# A search of crystals that contain yttrium for a given Debye temperature

Which of 11 crystals that contain yttrium reaches a Debye temperature of 469.12 K, within 9.00 K? Candidates are calculated one after another with HSE06 in the unnamed code.

Known mean atomic mass for all candidates is listed below.

<table>
<tr><th>candidate</th><th>mean atomic mass (u)</th></tr>
<tr><td>Y2TaAs3O (Immm)</td><td>85.6</td></tr>
<tr><td>Y3Zn2Cu (P4/mmm)</td><td>76.8</td></tr>
<tr><td>YInCO (P6_3mc)</td><td>57.9</td></tr>
<tr><td>Y2O3 (Pnma)</td><td>45.2</td></tr>
<tr><td>Y3AlO (Pm-3m)</td><td>61.9</td></tr>
<tr><td>Y2C (R-3m)</td><td>63.3</td></tr>
<tr><td>Y3GaO (Pm-3m)</td><td>70.5</td></tr>
<tr><td>Y3ZnN (Pm-3m)</td><td>69.2</td></tr>
<tr><td>Y3Zn2Au (P4/mmm)</td><td>99.1</td></tr>
<tr><td>Y3Mg2Zn (P-3m1)</td><td>63.5</td></tr>
<tr><td>YTaN2 (P6_3/mmc)</td><td>74.5</td></tr>
</table>

Among crystals that contain yttrium, a higher mean atomic mass has mostly gone with a lower Debye temperature in earlier results. The search uses this to choose candidates.

1. The first candidate is Y3Mg2Zn, with a Debye temperature of 316.25 K.
2. Y2O3 follows, chosen for its lower mean atomic mass of 45.2 u. Result: 502.16 K.
3. YInCO follows, chosen for its higher mean atomic mass of 57.9 u. Result: 469.43 K.

The target is met within the tolerance, and this crystal ends the search.